**Using the pressure to bring the lattice parameter a of AgCNO (P2_1/m) to a wanted value**

Problem: at which pressure does the lattice parameter a of AgCNO (P2_1/m) reach 3.178 Å, within 0.010 Å? We answer this with SevenNet-l3i5+D3(BJ) calculations in SevenNet 0.13.0. Calculations are available only at the following settings: 0, 1.5, 3 and 4.5 GPa.

Starting at 0 GPa, the calculation yields 3.410 Å. Recall that pressure usually shortens the lattice parameters. The value so far being too high, the next run takes 3 GPa, and the result is 3.241 Å. Next, a straight line through the two latest points suggests about 4.1 GPa. The nearest available choice, 4.5 GPa, yields 3.176 Å. We have reached the target of 3.178 Å within the tolerance, so we stop.

Gathered in one place, the runs of this exercise are listed below in the sequence in which they were made.

| pressure (GPa) | a (Å) |
|---|---|
| 0 | 3.410 |
| 3 | 3.241 |
| 4.5 | 3.176 |